Here we search for the strain along [1-100] under uniaxial stress that gives SnS2 (CdI2 type) a volume per atom of 22.324 Å³, to within 0.020 Å³. The calculations are done with PBE+D3(BJ), using the unnamed code. It helps to know from the start that runs are possible only at -3.6, -2.4, -1.2 and 0 % and at no setting in between.

The search starts at 0 %, where the result is 22.567 Å³. The value so far is too high. We know that stretching a crystal usually gives it more volume, so the next setting should lie on the side this points to. We try -2.4 %, which gives 22.328 Å³. So the answer is -2.4 %, where the value is 22.328 Å³. We reached the target of 22.324 Å³ in two runs.